Using PBEsol in GPAW 26.7.0, we look for the biaxial strain in the (001) plane at which the mean nearest-neighbour distance of FeSbO2F2 (C2/c) equals 1.9725 Å to within 0.0010 Å. For this question the available settings are -1.6, -0.8, 0, +0.8 and +1.6 %. Intermediate values cannot be run.

We start at 0 % and obtain 1.9653 Å. The result so far is too low, and stretching a crystal usually moves its atoms apart. On that basis the search continues with +0.8 %, which returns 1.9725 Å. With this result inside the tolerance, the search is complete. It took two runs in total.